Which of 9 crystals of three elements has a volume per atom of 11.86 Å³, within 0.30 Å³? The volume per atom was calculated with PBEsol in Quantum ESPRESSO 7.5, one candidate at a time. We already know the mean atomic mass for all candidates, as shown below.

| candidate | mean atomic mass (u) |
|---|---|
| VMoO5 (I4mm) | 32.4 |
| YNiC2 (Amm2) | 42.9 |
| CrCoSb4 (P2/m) | 99.7 |
| Ca2BiI (P3m1) | 104.0 |
| SrRuO3 (I4/mcm) | 47.3 |
| La2HC (R-3m) | 72.7 |
| YSb5O12 (R-3m) | 49.4 |
| Al2GaNi2 (P3m1) | 48.2 |
| ZrTi2N3 (P2/m) | 38.2 |

Earlier results for crystals of three elements show that those with a higher mean atomic mass mostly have a larger volume per atom. This guides the choice of the next candidate.

The search begins with YSb5O12, which gives 13.59 Å³. That is too high, so a crystal with a lower mean atomic mass comes next: YNiC2, with a mean atomic mass of 42.9 u. It gives 11.80 Å³. This crystal is the one we were looking for, so the search stops here.